Calculations with PBEsol in Quantum ESPRESSO 7.5 were used to find, among 9 crystals of space group P4/mmm, one whose Grüneisen parameter is 1.815, within 0.060. One candidate was calculated at a time. For each candidate the shear modulus was known beforehand from earlier calculations, as shown in the following table.

```
candidate  shear modulus (GPa)
PdRu                     128.0
ScTiN2                   193.0
BaSrF4                    29.2
CoRuSi2                   89.3
Na4SeS                    16.6
TiGaN2                   140.3
AlPt5P                    84.7
HfTiH4                    35.4
Sr2TeSe                   24.9
```

For crystals of space group P4/mmm, a higher shear modulus has been found in earlier results to go mostly with a larger Grüneisen parameter. The choice was guided by this.

1. First, TiGaN2 was calculated, with a result of 2.026.
2. The result exceeded the target, and PdRu, whose shear modulus was 128.0 GPa, was chosen for its lower shear modulus. It gave 2.762.
3. Against the rule of thumb, PdRu took the result further from the target. Evidently the shear modulus is not the only thing that matters, and the search went on. To bring the result down, BaSrF4 was taken next, as its shear modulus of 29.2 GPa is lower. It gave 1.757.

With this value the target of 1.815 is reached within the tolerance, and this crystal was taken as the answer after three runs.